The biaxial strain in the (001) plane is sought at which LiC (Immm) has a volume per atom of 11.548 Å³, within 0.030 Å³, using calculations with MACE-MPA-0 in MACE. Calculations are available only at -2, -1, 0, +1 and +2 %.

At 0 %, the first run yields 11.679 Å³. Since stretching a crystal usually gives it more volume and the present value is too high, -2 % is the natural next setting. It yields 11.398 Å³. Drawn through the last two runs, a straight line meets the target at about -0.9 %. The next run is at -1 %, the nearest setting, and gives 11.541 Å³. This falls within the tolerance, which concludes the search.